At what pressure does the lattice parameter c of HfSiO4 (I4_1md) come to 5.8653 Å, within 0.0040 Å? To answer this, we carried out LDA calculations with VASP 6.6.1. Only the settings 0, 5, 10, 15 and 20 GPa are accessible in these calculations.

A first run at 10 GPa gives 5.9017 Å.

Our value is too high. We know that pressure usually shortens the lattice parameters, so the next setting to try is 20 GPa, and it yields 5.8644 Å.

This is within the tolerance, so the search is complete.